At what share of Sn replaced by Pb does the volume per atom of SnTe (rock salt) reach 33.0 Å³, within 0.1 Å³? We answer this with PBE calculations in CP2K. The settings open to us are limited to 0, 25, 50, 75 and 100 %.

At 25 % the result is 33.7 Å³. That is too high, and one run does not show which way to go, so we tried 0 % next, which gives 33.0 Å³. This meets the target: 0 % gives 33.0 Å³, after two runs in all.